### Selection of a crystal with a target band gap from crystals that contain nitrogen

A band gap of 1.86 eV, within 0.20 eV, was sought among 11 crystals that contain nitrogen by calculating one candidate at a time with revPBE in GPAW 26.7.0. The structures used had been relaxed beforehand with PBEsol. The candidates are listed below together with their known mean atomic mass.

| candidate | structure | mean atomic mass (u) |
|---|---|---|
| ZrHfCN | P4/mmm | 73.9 |
| SiGeN2O | P2_1 | 28.9 |
| AlGa2AsN2 | P3m1 | 44.9 |
| SnH5CI3N2 | Amm2 | 45.4 |
| HfTiCN | P4/mmm | 63.1 |
| GaAlN2 | R3m | 31.2 |
| ZrTiN2 | P4/mmm | 41.8 |
| Al3Ga5In2N10 | Pm | 40.0 |
| HfSi5N8 | I-4 | 30.8 |
| Al5GaN6 | P31m | 24.1 |
| Ta3N5 | Cmcm | 76.6 |

In the search, use was made of the tendency, seen in earlier results for crystals that contain nitrogen, of a higher mean atomic mass to go mostly with a smaller band gap. First, ZrHfCN was calculated, yielding a band gap of 0.00 eV. As the value fell short of the target, SnH5CI3N2, whose mean atomic mass is lower at 45.4 u, was calculated next and gave 0.58 eV. This result is too low, so a candidate with a lower mean atomic mass was taken next: GaAlN2, with a mean atomic mass of 31.2 u. It gave 2.81 eV. Drawing a straight line through the last two results gives a mean atomic mass of about 37.2 u. Calculation of Al3Ga5In2N10, the nearest remaining candidate at 40.0 u, yielded 0.94 eV. The search was concluded without a match. On the basis of the results obtained and the rule by which the search was guided, the sought crystal would be expected to have a mean atomic mass between 31.2 u and 40.0 u, but none of the remaining untried candidates falls in that range. The closest value found was that of Al3Ga5In2N10, at 0.94 eV.